The question is which of 11 crystals that contain tungsten has a formation energy of −0.35 eV/atom, within 0.03 eV/atom. We calculate the formation energy for one candidate at a time, with rev-vdW-DF2 in Quantum ESPRESSO.

We already know the mean atomic mass of all candidates, as listed here.

```json
[
  {"candidate": "WTeSe", "structure": "P-6m2", "mean atomic mass (u)": 130},
  {"candidate": "NbW3Se8", "structure": "P-6m2", "mean atomic mass (u)": 106},
  {"candidate": "WPbSe2S2", "structure": "P2/m", "mean atomic mass (u)": 102},
  {"candidate": "W2TeSe3", "structure": "P-3m1", "mean atomic mass (u)": 122},
  {"candidate": "VWMo2S8", "structure": "Imm2", "mean atomic mass (u)": 57},
  {"candidate": "Au2WS4", "structure": "C2/m", "mean atomic mass (u)": 101},
  {"candidate": "WMoS4", "structure": "P-3m1", "mean atomic mass (u)": 68},
  {"candidate": "Ta3WTe7Se", "structure": "Pm", "mean atomic mass (u)": 142},
  {"candidate": "NbReW2Te8", "structure": "Pmm2", "mean atomic mass (u)": 139},
  {"candidate": "WMoTe3Se", "structure": "P-3m1", "mean atomic mass (u)": 124},
  {"candidate": "W2Sn3Se5S5", "structure": "P3m1", "mean atomic mass (u)": 85}
]
```

Among crystals that contain tungsten, a higher mean atomic mass mostly goes with a higher formation energy, as earlier results show. We use this to choose which candidate to calculate. For Au2WS4, the first candidate, the formation energy is −0.18 eV/atom. The result is above the target. We therefore choose a candidate with a lower mean atomic mass, namely W2Sn3Se5S5 (85 u), and obtain −0.36 eV/atom. The search is complete: this is the crystal we were after, found after two runs.